Search over biaxial strain in the (0001) plane for the strain normal to the plane of VSnSe2S2 (P3m1)

Goal: find the biaxial strain in the (0001) plane at which VSnSe2S2 (P3m1) has a strain normal to the plane of 0.6 %, within 0.1 %. We use r2SCAN+D3(BJ) calculations in VASP 6.6.1. Values are available at -1.6, -0.8, +0.8 and +1.6 %. Other settings have no entries.

We start at +1.6 %. This gives -1.6 %. So far the result is too low. We know that a crystal that is stretched in a plane usually gets thinner across it. This points to +0.8 %, which gives -0.7 %.

A straight line through the last two runs reaches the target at about -0.36 %. The nearest available setting is -0.8 %. It gives 0.6 %. The target is met within the tolerance. The search ends after three runs.